Search over biaxial strain in the (001) plane for the target minimum direct gap of AlB5P3N3 (Cm)

For AlB5P3N3 (Cm), we vary the biaxial strain in the (001) plane and calculate the minimum direct gap with PBE+D3(BJ) in Quantum ESPRESSO until it meets 0.66 eV, within 0.03 eV. The search is limited to the settings -2.4, -1.6, -0.8 and 0 %.

The search begins at 0 %, with a result of 1.15 eV. Because the first run already sits at an extreme setting and its value is too high, the search can only move in one direction. The next run takes -1.6 % and yields 0.82 eV.

A straight line through the last two runs reaches the target at about -2.38 %. The nearest available setting is -2.4 %, which gives 0.64 eV. That is within the tolerance, which ends the search after three runs.

The table below gives each run in turn, in the order in which it was made.

```
strain (%)  minimum direct gap (eV)
0                              1.15
-1.6                           0.82
-2.4                           0.64
```